# A screen of crystals of space group Pm by effective hole mass

Among 11 crystals of space group Pm, we look for one with an effective hole mass of 0.62 mₑ, within 0.03 mₑ, calculating each candidate separately with PBEsol in VASP.

The table lists the band gap of each candidate, taken from earlier calculations.

<table>
<tr><th>candidate</th><th>band gap (eV)</th></tr>
<tr><td>MgZn7Te8</td><td>1.3</td></tr>
<tr><td>BaTi2PbO6</td><td>1.9</td></tr>
<tr><td>Al5InSb6</td><td>1.0</td></tr>
<tr><td>NaLiHf4Bi2O12</td><td>3.4</td></tr>
<tr><td>Zr2TiPb3O9</td><td>2.5</td></tr>
<tr><td>Al4GaIn5P10</td><td>1.2</td></tr>
<tr><td>Zn3HgSe4</td><td>0.4</td></tr>
<tr><td>Al5B3N8</td><td>3.8</td></tr>
<tr><td>Sc2AlGa4InAs8</td><td>0.5</td></tr>
<tr><td>Au2SeC2SN2</td><td>1.7</td></tr>
<tr><td>In4SeS3</td><td>0.7</td></tr>
</table>

Earlier results for crystals of space group Pm show that those with a larger band gap mostly have a larger effective hole mass. This guides the choice of candidates.

The first candidate is Sc2AlGa4InAs8, and its effective hole mass comes out as 0.20 mₑ.

The value falls short of the target, so the next choice is BaTi2PbO6, whose band gap is larger at 1.9 eV. Its result is 0.60 mₑ.

This crystal is the one that was looked for, and the search ends here.